The task is to find the strain along [11-20] under uniaxial stress at which MnCdTe2 (R3m) has a volume per atom of 34.000 Å³, to within 0.010 Å³. The volume per atom is calculated with PBE in VASP. Calculations can only be carried out at the following settings: -2.25, -1.5, -0.75 and 0 %.

At 0 %, the first calculation gives 34.081 Å³.

It is known that stretching a crystal usually gives it more volume. Since the value so far is too high, this points the search toward -0.75 %, and that setting gives 34.001 Å³. The search is therefore complete after two runs, with the result within the tolerance.